Target: a linear thermal expansion coefficient at 300 K of 4.92 ×10⁻⁶/K for BP (zinc blende), within 0.03 ×10⁻⁶/K. Parameter: share of B replaced by Ga. Method: PBEsol in VASP. Runs are limited to 0, 25, 50, 75 and 100 %.

A first calculation at 50 % yields 4.31 ×10⁻⁶/K. The value is too low, and the direction of change is not yet known, so a second run is made at 25 %, giving 3.71 ×10⁻⁶/K. The linear estimate is 75 %. The next run is therefore at 75 %, and it gives 4.85 ×10⁻⁶/K. The target has not yet been reached in this direction, and 100 % is tried next. The result is 4.93 ×10⁻⁶/K. This is within the tolerance, and the search ends. An interpolation between the runs places the exact value of 4.92 ×10⁻⁶/K near 96.9 %.